**Search over biaxial strain in the (0001) plane for a target strain normal to the plane in Ga2TeSe (P-3m1)**

Calculations with MACE-MPA-0+D3(BJ) in MACE are used to find the biaxial strain in the (0001) plane at which the strain normal to the plane of Ga2TeSe (P-3m1) equals 1.3 % to within 0.1 %. Runs can only be made at the following settings: -2, -1, +1 and +2 %.

The initial calculation is made at +2 % and returns -1.2 %. The result so far is too low, and a crystal that is stretched in a plane usually gets thinner across it. On that basis the search continues with -1 %, which returns 0.6 %. A straight line through the last two runs reaches the target at about -2.2 %. The nearest available setting, -2 %, gives 1.3 %. This is within tolerance of the target, and the search ends.

The table below lists all runs described above, in the order in which they were made.

```
strain (%)  normal strain (%)
2                        -1.2
-1                        0.6
-2                        1.3
```